Using PBEsol in VASP, we calculate the formation energy of one candidate after another from 14 crystals that contain aluminium until one comes within 0.100 eV/atom of -3.122 eV/atom.

The following table shows the volume per atom of the candidates, as found in earlier calculations.

| candidate | structure | volume per atom (Å³) |
|---|---|---|
| AlGa2As2N | Imm2 | 18.01 |
| Al2CoPt | P2/m | 12.82 |
| Al4BSb3As2 | Cm | 24.25 |
| LuScAl2O6 | P2_1/c | 10.93 |
| SrZrAl8 | C2/m | 19.89 |
| Al4InN5 | R3m | 11.42 |
| Sr2TaAlO6 | P4/mcc | 11.87 |
| Al2In2Sb3As | Cmm2 | 30.13 |
| MgAl4CdS8 | F-43m | 18.97 |
| AlIn3Sb2P2 | Fmm2 | 28.30 |
| AlGaAu6F12 | R-3m | 13.92 |
| Zn3Al2Ge3N8 | Cmm2 | 11.29 |
| Y3Al4Ni | Im-3m | 20.53 |
| AlPtW6 | Pm-3 | 15.38 |

Within crystals that contain aluminium, earlier calculations suggest that a larger volume per atom usually comes with a higher formation energy. That tendency guides which candidate is tried next.

The search begins with AlGaAu6F12, for which the calculation gives -1.228 eV/atom. That is too high, so the next candidate is a crystal with a smaller volume per atom: LuScAl2O6, whose volume per atom is 10.93 Å³. It gives -3.215 eV/atom. This crystal meets the requirement, and the search is complete.